Among 8 crystals of space group Pm that contain silicon, the one with a density of states near the Fermi level of 0.29 states/eV per atom, within 0.01 states/eV per atom, is sought. Candidates are calculated one after another with LDA, using Quantum ESPRESSO. Structural relaxation preceded these calculations and was performed with r2SCAN. For each candidate, the mean atomic mass is known in advance. The values are:

| candidate | mean atomic mass (u) |
|---|---|
| ZrTi3Si2Ge2 | 54.53 |
| HfTi3Si2Ge2 | 65.44 |
| HfTi3Si4 | 54.30 |
| TaNb3Si3Ge | 77.07 |
| CoPt2RuSi4 | 82.81 |
| Ni3IrSi3Ge | 65.65 |
| CoPt3Si3Ge | 100.13 |
| TiNi2PtSi4 | 59.08 |

In selecting candidates, use was made of the observation that crystals of space group Pm that contain silicon with a higher mean atomic mass mostly have a lower density of states near the Fermi level, according to earlier results.

The search begins with TiNi2PtSi4, which gives 0.58 states/eV per atom. Since the result is too high, CoPt3Si3Ge is chosen next for its higher mean atomic mass of 100.13 u. Its calculated value is 0.30 states/eV per atom. As the result lies within the tolerance, the search ended with this crystal.